Which of these 9 crystals of three elements has a maximum zone-centre phonon frequency without LO shift of 169.00 cm⁻¹, give or take 6.00 cm⁻¹? One candidate at a time, rVV10 calculations in the unnamed plane-wave code answer that. From earlier calculations, the volume per atom of each candidate is already known:

| candidate | volume per atom (Å³) |
|---|---|
| As3PTe6 (Pm) | 29.584 |
| CdGe2Br6 (P-3m1) | 29.840 |
| Sc2GeS4 (R3m) | 22.172 |
| WMoTe4 (Pmma) | 26.620 |
| HgSnSe2 (P-6m2) | 35.680 |
| Ga3InS4 (P3m1) | 23.485 |
| W4Te7Se (P3m1) | 25.920 |
| Sc2SnTe4 (R-3m) | 31.706 |
| Sc2Ge2O5 (P-3m1) | 13.332 |

Earlier results for crystals of three elements show that those with a larger volume per atom mostly have a lower maximum zone-centre phonon frequency without LO shift, which helps guide the choice. Starting with WMoTe4, the result is 265.18 cm⁻¹. That is too high, so a crystal with a larger volume per atom comes next: CdGe2Br6, whose volume per atom is 29.840 Å³. It gives 203.74 cm⁻¹. From a linear estimate, the target should be near a volume per atom of 31.661 Å³. Among the remaining crystals, Sc2SnTe4 (31.706 Å³) is closest and gives 224.68 cm⁻¹. Here Sc2SnTe4 breaks the rule of thumb, moving away from the target, so more than volume per atom matters. To bring the value down, HgSnSe2 is next, as its volume per atom is larger (35.680 Å³). The result is 171.97 cm⁻¹. Done: HgSnSe2 gives 171.97 cm⁻¹, close enough to 169.00 cm⁻¹, after four runs.